I tried to determine the biaxial strain in the (110) plane at which NiSi2 (fluorite) reaches a volume per atom of 13.19 Å³, allowing a deviation of 0.02 Å³. All runs were done with PBE in VASP 6.6.1. The settings available to me were -2.4, -1.6, -0.8 and 0 %, and no others.

At 0 %, where I began, the value came out as 13.44 Å³.

Because stretching a crystal usually gives it more volume, and my value was too high, I tried -0.8 % next and obtained 13.34 Å³.

The last step went the right way but not far enough, so I went further on to -1.6 %. This gave 13.23 Å³.

That step was in the right direction, though not large enough, so I kept going to -2.4 %. There I got 13.13 Å³.

Neither -2.4 % nor -1.6 % gives a result within the tolerance of the target, although the target of 13.19 Å³ lies between their results and the two settings are neighbours. The best I could get was 13.23 Å³ with -1.6 %. A straight line between the two results reaches the target at roughly -1.92 %.